We look for the biaxial strain in the (111) plane that brings the phonon-limited electron mobility at 300 K of ZnO (zinc blende) to 310.01 cm²/(V s), to within 2.00 cm²/(V s), with PBEsol calculations run in Quantum ESPRESSO. For the mobility, the bands were fitted to HSE06 in VASP, and the electron–phonon couplings come from a GGA in Quantum ESPRESSO. Runs can be done only at 0, +1, +2 and +3 %.

Starting point: +2 %, giving 339.10 cm²/(V s). The value is too high, and with only one run the direction is open, so a second run is made at 0 %. Result: 308.99 cm²/(V s). That meets the target 310.01 cm²/(V s) within the tolerance. Search complete after two runs. For exactly 310.01 cm²/(V s), interpolation between the runs suggests about +0.07 %.